This section describes a search among 12 crystals of space group P3m1 for a density of 4.4 g/cm³, within a tolerance of 0.1 g/cm³. Each candidate was calculated in turn with PBE+D3(BJ) as implemented in GPAW. The mean atomic mass of every candidate is known in advance and is listed below.

| candidate | mean atomic mass (u) |
|---|---|
| ZrPtSe3S | 92.55 |
| Zn3In2S6 | 56.19 |
| Ta2WMoSe8 | 106.12 |
| WSeS | 98.29 |
| Re4TeSe5S2 | 110.95 |
| Sn4TeSeS6 | 72.81 |
| Sn3Te2S4 | 82.17 |
| HfPtSnSe6 | 107.35 |
| NbPtTe2Se2 | 116.85 |
| NbReSe3S | 91.35 |
| Nb4Te3Se5 | 95.77 |
| ZrW3Se5S3 | 94.48 |

In earlier results for crystals of space group P3m1, the mean atomic mass and the density mostly rise together, so that a higher mean atomic mass goes with a higher density. We use this to pick candidates. For the first candidate, Re4TeSe5S2, the calculation yields a density of 9.8 g/cm³. This is too high, so the next candidate should have a lower mean atomic mass. We chose Zn3In2S6, with a mean atomic mass of 56.19 u, which gives 4.4 g/cm³. That matches the target of 4.4 g/cm³, so this is the crystal sought, found after two runs.